Among 12 crystals of space group Cm, one with a Young's modulus of 290.64 GPa to within 1.00 GPa was sought. Candidates were calculated one at a time with GFN1-xTB in tblite. Listed below is the volume per atom for each candidate, as known from earlier calculations.

| candidate | volume per atom (Å³) |
|---|---|
| Al5Ga2As6P | 22.2 |
| SiGe3 | 23.7 |
| Ge9Sn2C | 22.5 |
| AlGa6Sb2As5 | 25.0 |
| Al5GaSbP5 | 22.1 |
| AlGa6InAs6P2 | 23.4 |
| In7As2P3N2 | 23.5 |
| Al4Ga3InAs2P6 | 22.4 |
| Al7AsP6 | 21.5 |
| Si5PbC6 | 12.1 |
| Ga4SbAs5 | 23.7 |
| Al3GaInBP6 | 20.6 |

Earlier results for crystals of space group Cm show that those with a larger volume per atom mostly have a lower Young's modulus. This trend guided the choice of candidates.

First in line is Al4Ga3InAs2P6, yielding 85.25 GPa.

Since the value falls short, a candidate with a smaller volume per atom comes next. That is Si5PbC6 (12.1 Å³), which gives 290.82 GPa.

The search thus ends with this crystal, which meets the target within the tolerance.